The maximum zone-centre phonon frequency without LO shift of SiGe (wurtzite) is to be brought to 411.4 cm⁻¹, within 1.0 cm⁻¹. The required biaxial strain in the (0001) plane is found by runs with PBE, done in GPAW 26.7.0. Available settings: -2.4, -1.6, -0.8 and 0 %. No other settings can be run.

The search is started at 0 %. The result is 399.2 cm⁻¹. Too low a value was returned by the first run. That run had been made at an extreme setting. For this reason the remaining candidates all lie on one side, and -0.8 % is taken next. The result is 405.5 cm⁻¹. The target is placed at about -1.55 % by a straight line through the last two runs. The run at -1.6 %, the nearest setting, gives 412.0 cm⁻¹. The target of 411.4 cm⁻¹ is therefore reached within the tolerance. The search stops here.